Among 12 crystals that contain carbon, we look for one with a minimum optical phonon frequency of 28.0 cm⁻¹, within 1.0 cm⁻¹. The minimum optical phonon frequency is calculated with HSE06+D3(BJ) using the unnamed code, for one candidate after another. For each candidate, the volume per atom is known from earlier calculations:

| candidate | volume per atom (Å³) |
|---|---|
| H5C9Cl (P-1) | 10.41 |
| CdH6C2 (P2_1/c) | 10.42 |
| CuH12C4N20F2 (P4nc) | 9.06 |
| H10C15O2 (P-1) | 9.39 |
| H4C9N2O (C2/m) | 9.77 |
| PH2C8OF3 (P-1) | 12.13 |
| H3C4S (P2_1/c) | 11.50 |
| TeH3C4 (P2_1/c) | 13.01 |
| C8NCl4 (P-1) | 16.11 |
| H4C4NO (C2/c) | 9.30 |
| H9C14I (Pnma) | 11.07 |
| SnH9C3I (P2_1/m) | 13.30 |

Earlier results for crystals that contain carbon show that those with a larger volume per atom mostly have a lower minimum optical phonon frequency, and this guides the choice of candidates.

The search starts with H4C4NO, which gives 58.9 cm⁻¹. Too high. C8NCl4, with a larger volume per atom of 16.11 Å³, comes next. It yields 28.3 cm⁻¹. This crystal therefore meets the target, and the search stops after two runs.